For Ca3Se2S (P-6m2), the thickness of a film with (11-20) faces giving a mean nearest-neighbour distance of 2.771 Å, to within 0.004 Å, was sought through a series of calculations with PET-OMat-S in UPET. Calculations could be carried out only at 4.1, 6.1, 8.2 and 10.2 Å.

At 10.2 Å, the starting point, the result was 2.818 Å.

At the outermost setting, the first run had returned a value above the target. The search continued on the one remaining side with 6.1 Å, which gave 2.771 Å.

The result lay within the tolerance around the target of 2.771 Å, so no further run was made.